Goal: one of 12 crystals that contain iron with a Debye temperature of 425.09 K, within 10.00 K. Candidates are calculated singly with PBEsol in VASP 6.6.1. I list below the known volume per atom of the candidates, as obtained in earlier calculations.

| candidate | volume per atom (Å³) |
|---|---|
| FeRu3 (Cu3Au type) | 12.67 |
| TiFeTe (half-Heusler) | 16.32 |
| FeSeS (Pmn2_1) | 14.45 |
| VGaFe2 (Heusler) | 11.24 |
| Ta3Fe (Fm-3m) | 15.60 |
| FeAs2 (Pnnm) | 14.70 |
| FeNiSi2 (Pmn2_1) | 11.49 |
| Zr2Fe (I4/mcm) | 17.96 |
| MnFe (CsCl type) | 10.65 |
| CdFe2O4 (I4_1/amd) | 11.58 |
| TiFe2Sn (Heusler) | 13.22 |
| Fe3N4 (Fd-3m) | 8.66 |

The choice follows what earlier results show for crystals that contain iron, namely that the Debye temperature tends to fall as the volume per atom rises.

First I calculate FeSeS and get 577.24 K. Too high, so I move to a larger volume per atom and pick Zr2Fe (17.96 Å³). The result is 267.69 K. The straight line through the last two results crosses the target at a volume per atom near 16.18 Å³. The nearest candidate still open is TiFeTe, with 16.32 Å³, and its result is 420.24 K. The result lies within the tolerance, so this crystal is the one sought.